### Finding the pressure that gives TaNb4VN6 (P4/mmm) its target density

At which pressure does the density of TaNb4VN6 (P4/mmm) hit 8.93 g/cm³, within 0.01 g/cm³? We find out by running MACE-MPA-0 calculations in MACE. For this study, runs are limited to 0, 2.5, 5 and 10 GPa, with nothing in between.

We start at 0 GPa and get 8.86 g/cm³. So far the result is too low. We know that pressure raises the density, so that points to 2.5 GPa as the next setting. It gives 8.93 g/cm³. Good enough: it is inside the tolerance band around 8.93 g/cm³, so no further runs are needed.